For Si (C2/m), the aim is a minimum direct gap of 0.424 eV within 0.010 eV. The biaxial strain in the (001) plane is varied, and each setting is calculated with PBE in the unnamed plane-wave code. The calculations are restricted to the following settings: -0.8, 0, +0.8 and +1.6 %.

We begin at 0 %, which yields 0.529 eV. The first value is too high. A run at +1.6 % is needed to establish the direction, and it gives 0.332 eV.

Drawing a straight line through the two most recent points gives roughly +0.85 % for the target. The closest setting we can use is +0.8 %, and it yields 0.431 eV. Since this matches the target of 0.424 eV within the tolerance, no further runs are needed.

All runs discussed so far are summarized in the following table, listed in the sequence in which they were carried out.

\begin{tabular}{lr}
\hline
strain (\%) & minimum direct gap (eV) \\
\hline
0 & 0.529 \\
1.6 & 0.332 \\
0.8 & 0.431 \\
\hline
\end{tabular}